### A worked search through crystals that contain gallium for a given formation energy

The question is which of 13 crystals that contain gallium has a formation energy of -1.31 eV/atom, within 0.06 eV/atom. It is answered by calculating the formation energy of the candidates one by one, with PBE in the unnamed plane-wave code. The following table lists the mean atomic mass of each candidate, which is already known.

| candidate | mean atomic mass (u) |
|---|---|
| Al5Ga3Au4 (P-43m) | 94.33 |
| Ga2AsP (C2) | 61.34 |
| Sc3GaN4 (P4/mmm) | 32.58 |
| GaAs (zinc blende) | 72.32 |
| Ga6SbAs3PN (Cm) | 67.49 |
| Al3Ga2Sb2N3 (R3m) | 50.59 |
| ScGaAu2O4 (P-3m1) | 71.58 |
| Mn2GaTlCo4 (R-3m) | 77.46 |
| Ti6GaPb (P-6m2) | 70.52 |
| ScGaO3 (R-3c) | 32.54 |
| ZrGa3 (I4/mmm) | 75.10 |
| Ga4InP5 (R3m) | 54.86 |
| V3Ga3N8 (P-6) | 33.86 |

From earlier results it is known that, for crystals that contain gallium, the formation energy is mostly higher when the mean atomic mass is higher. This rule, which is limited to crystals that contain gallium, is followed here.

The search is started with Ga4InP5. Its formation energy comes out as -0.37 eV/atom.

This result is too high, so a crystal with a lower mean atomic mass is chosen next: ScGaO3, whose mean atomic mass is 32.54 u. It gives -2.56 eV/atom.

If a straight line is drawn through the last two results, the target is expected at a mean atomic mass of about 45.28 u. The closest candidate left is Al3Ga2Sb2N3 (50.59 u), for which -0.39 eV/atom is obtained.

A lower mean atomic mass should bring the value down, so Sc3GaN4 is chosen, with 32.58 u. Its result is -1.38 eV/atom.

The next candidate is chosen with a straight line through the last two results, which meets the target at a mean atomic mass of about 33.85 u. This is closest to V3Ga3N8 (33.86 u), which gives -0.44 eV/atom.

The search ends without a match. From the results obtained so far and the rule used to guide the search, the wanted crystal is expected to have a mean atomic mass between 32.58 u and 33.86 u, but none of the untried candidates falls in that range. The closest result, -1.38 eV/atom, was obtained for Sc3GaN4.